The question here is which strain along [100] under uniaxial stress gives LaScTa2O8 (Cm) a volume per atom of 13.72 Å³, within 0.02 Å³. We calculate the volume per atom with MACE-MPA-0, using MACE. The calculations are possible at -2, -1, 0, +1 and +2 % and at no other setting.

We start at 0 % and obtain 13.89 Å³. The current value is too high, and stretching a crystal usually gives it more volume. The next setting is therefore -2 %. It returns 13.72 Å³. This meets the target of 13.72 Å³ within the tolerance, and the search finishes after two runs.